The question here is at which biaxial strain in the (001) plane the density of ZnHgPI (Pmm2) reaches 6.21 g/cm³, within 0.01 g/cm³. I answer it with calculations using PBEsol in VASP 6.6.1. For reference, the settings that can be run are -2, -1, 0, +1 and +2 %. Values in between cannot be computed directly.

At -2 % the result is 6.39 g/cm³. So far the result is too high. It is known that stretching a crystal usually lowers its density. That points to -1 % as the next setting, and it gives 6.33 g/cm³. Linearly, the last two runs point to about +1.0 %. The run at +1 %, as close as the settings allow, gives 6.21 g/cm³. The target of 6.21 g/cm³ is now met within the tolerance, so the search ends after three runs.